The study searches 9 films that contain germanium for one with a surface energy of 1.76 J/m², within 0.05 J/m². We compute the surface energy for one candidate after another, using PBE+D3 in CP2K 2026.2. Earlier calculations give the mean nearest-neighbour distance of each candidate, as the table lists.

```
candidate         crystal structure    film  mean nearest-neighbour distance (Å)
Ge2SnPb(11-20)                 P3m1   6.7 Å                               2.7607
Si2Ge3C(100)                   Imm2   5.4 Å                               2.1508
SiGeO4(010)                      Pc  15.3 Å                               1.6545
GeO2(001)                  I4_1/amd  11.4 Å                               1.9057
BaGeF6(11-20)                  R-3m   3.7 Å                               1.9542
Ge5Pb(001)                     C2/m   9.8 Å                               2.5593
Si2GeSnC2(11-20)               P3m1   7.1 Å                               1.9779
GeSnO4(010)                    Cmmm  10.0 Å                               1.9599
Ge3N4(0001)                  P6_3/m   7.7 Å                               1.8154
```

Earlier work on films that contain germanium shows the surface energy mostly falling as the mean nearest-neighbour distance rises, so candidates with a larger mean nearest-neighbour distance are expected to have a lower surface energy.

Our first calculation, on Ge5Pb(001), returns 0.94 J/m².

Too low. The next candidate, Si2Ge3C(100), has a smaller mean nearest-neighbour distance (2.1508 Å) and yields 0.98 J/m².

The result falls short of the target. We therefore pick SiGeO4(010), whose mean nearest-neighbour distance is smaller at 1.6545 Å, and obtain 1.79 J/m².

That matches the target of 1.76 J/m², and the search stops after three runs.